Finding the share of Zn replaced by Cd at which ZnO (wurtzite) reaches a set lattice parameter a

This search looks for the share of Zn replaced by Cd at which the lattice parameter a of ZnO (wurtzite) equals 3.374 Å within 0.020 Å. Each run is an r2SCAN calculation in the unnamed code. Runs are possible at 0, 33.3, 50, 83.3 and 100 %, and at no settings outside this list.

At 83.3 %, the first calculation yields 3.566 Å. The value is above the target. With a single run I cannot tell which direction lowers it, so I try 50 % next and get 3.431 Å. A straight line through the last two runs reaches the target at about 36 %. The nearest available setting is 33.3 %, which gives 3.371 Å. The value is within the tolerance, which completes the search in three runs.